The task is to find the pressure that gives GaTlBi2 (P4/mmm) a density of 10.863 g/cm³. The result may differ from the target by 0.060 g/cm³. Each run uses PBE in VASP 6.6.1. We can run calculations at the following settings only: 0, 1.5, 3 and 6 GPa.

At 0 GPa, the first run gives 9.693 g/cm³.

At this point the value is too low. The relevant fact is that pressure raises the density. This points to 1.5 GPa as the next setting. The run gives 10.050 g/cm³.

The last two runs define a straight line. That line meets the target at about 4.9 GPa. The next run is at the nearest available setting, 6 GPa, and gives 10.893 g/cm³.

That meets the target of 10.863 g/cm³. No further runs are needed.